## Tuning the band gap of TaNbAl2O8 (Cm) by biaxial strain in the (010) plane

I look for the biaxial strain in the (010) plane that gives TaNbAl2O8 (Cm) a band gap of 5.701 eV, within 0.004 eV. Method: HSE06@PBE, run in GPAW. The structures were relaxed beforehand with PBE. I can only run the calculation at -2.4, -1.2, 0, +1.2 and +2.4 %.

Starting point 0 %. Result: 5.678 eV. That is below the target. I cannot yet tell the direction, so I run -1.2 % as well. Result: 5.661 eV.

A straight line through the last two runs reaches the target at about +1.6 %. The nearest setting available is +1.2 %, which gives 5.700 eV. This is close enough to 5.701 eV. The search ends after three runs.